# Screening crystals of four elements for a target effective hole mass

Target: an effective hole mass of 0.68 mₑ, within 0.04 mₑ. Candidates: 14 crystals of four elements. Method: PBE+rVV10L in VASP, one candidate at a time. Before these calculations, all structures had been relaxed with PBE. For each candidate, the band gap is known from earlier calculations. The table shows these values.

| candidate | structure | band gap (eV) |
|---|---|---|
| CsTlIBr | P4/mmm | 2.741 |
| TiSnPb2O6 | P4mm | 2.074 |
| ZrHf2Pb3O9 | Cmm2 | 2.185 |
| ScAlGa2N4 | R3m | 1.267 |
| TiSnPb2O6 | R3m | 2.479 |
| Ti2GePbO6 | I4mm | 1.661 |
| Si6GeSnC8 | Cm | 0.787 |
| Sr2ZrTiO6 | Amm2 | 2.820 |
| Sr2HfTiO6 | Amm2 | 2.787 |
| CsTlHBr | P4mm | 1.729 |
| NaLuSeS | I4_1md | 1.923 |
| ZrTi2Pb3O9 | Cmm2 | 2.152 |
| MgAlInO4 | R3m | 2.412 |
| YScGa2N4 | R3m | 0.727 |

For crystals of four elements, earlier results link the two properties. Those with a larger band gap mostly have a larger effective hole mass. The next candidate is chosen on this basis. We start with Ti2GePbO6. It gives 0.86 mₑ. This is too high. So a crystal with a smaller band gap is next: Si6GeSnC8, with 0.787 eV. It gives 0.54 mₑ. By a straight line through the last two points, the target lies at a band gap near 1.169 eV. We pick ScAlGa2N4, with 1.267 eV. It gives 0.68 mₑ. The search is complete. This is the crystal it was looking for.